Searching crystals that contain barium for a chosen Young's modulus

The target is a Young's modulus of 26.03 GPa, within 6.00 GPa. The candidates are 10 crystals that contain barium. One candidate at a time is calculated with MACE-MPA-0 in MACE 0.3.16. Each candidate has a formation energy from earlier calculations. These values are collected in the table.

\begin{tabular}{lr}
\hline
candidate & formation energy (eV/atom) \\
\hline
BaSrBiSb5 (P4/mmm) & -0.42 \\
KBa2Ta3O9 (P-3m1) & -2.96 \\
BaSr3Cu4O8 (Cm) & -1.82 \\
Ba3ZrHf2O9 (P-3m1) & -3.48 \\
BaTiS3 (cubic perovskite) & -1.61 \\
Ba2TiTaO6 (P4/mmm) & -3.15 \\
Ba2CaGe4PbO12 (I4/mmm) & -2.04 \\
Ba3Ti2SnO9 (Cm) & -2.92 \\
BaTaO3 (cubic perovskite) & -3.00 \\
Ba3Zn3AsPTeO14 (P3) & -2.20 \\
\hline
\end{tabular}

The choice of candidate follows a rule for crystals that contain barium. In earlier results, a higher formation energy mostly came with a lower Young's modulus.

The first candidate is Ba3Zn3AsPTeO14. Its Young's modulus comes out as 81.76 GPa. The target is lower. Hence BaTiS3 is tried, whose formation energy is higher at -1.61 eV/atom. Its value is 85.69 GPa. The step to BaTiS3 went the wrong way. The rule of thumb does not always hold. The formation energy is one factor among others. Since the value is too high, we turn to BaSrBiSb5, with a higher formation energy of -0.42 eV/atom. The result is 26.80 GPa. The crystal matches the target within the tolerance. No further candidates are needed.